Which of these 9 crystals of four elements has a volume per atom of 41.12 Å³, within 0.60 Å³? I calculated the volume per atom one candidate at a time with LDA in VASP 6.6.1. The mean atomic mass is already known for each candidate:

```
candidate    structure  mean atomic mass (u)
LaDyZnCd         F-43m                119.80
RbPbI2Br          Pmmm                125.27
Hf2SiGeO8        I-4m2                 48.81
Al2B2PN3          Pmm2                 18.57
LiLaSb2O7        I-4m2                 45.58
Cs2NaBiF6        Fm-3m                 61.18
ZrTiTa2Si4        Pmm2                 76.67
Sr2HfPbO6        Fm-3m                 65.69
Ge2Sb2Se2S3         Cm                 71.43
```

Among crystals of four elements, a higher mean atomic mass has mostly gone with a larger volume per atom in earlier results, so the search uses that as a guide. Al2B2PN3 goes first and comes out at 9.33 Å³. That's too low, so next is a crystal with a higher mean atomic mass: RbPbI2Br, at 125.27 u. It gives 40.79 Å³. So this crystal is the one, and no further candidates need checking.